# Finding the biaxial strain in the (001) plane that gives Rb2MgZnF6 (P4/mmm) a chosen volume per atom

Calculations with PBEsol in VASP 6.6.1 are used to find the biaxial strain in the (001) plane at which Rb2MgZnF6 (P4/mmm) has a volume per atom of 13.75 Å³. A deviation of up to 0.02 Å³ is accepted. Runs can only be done at -0.75, 0, +0.75 and +1.5 %.

At 0 %, the first value is 13.62 Å³.

The current result is too low, and stretching a crystal usually gives it more volume. The search therefore continues with +1.5 %, which gives 13.88 Å³.

A straight line through the last two points crosses the target at about +0.75 %. Of the available settings, +0.75 % is nearest. It gives 13.75 Å³.

This is within tolerance: 13.75 Å³ at +0.75 %. The search stops here, after three runs.